## Choice of share of Se replaced by S for a target band gap of HfSe2 (single layer)

Runs with GLLB-SC in GPAW determine at which share of Se replaced by S the band gap of HfSe2 (single layer) comes to 1.894 eV, within 0.050 eV. The calculations use structures relaxed with PBEsol. Calculations are available only at 0, 16.7, 66.7, 83.3 and 100 %.

The run at 0 % comes first and gives 1.196 eV. With the value of the first run too low at the extreme setting, the search can proceed in one direction only. It continues with 66.7 %, giving 1.864 eV. The result is within tolerance, which ends the search after two runs.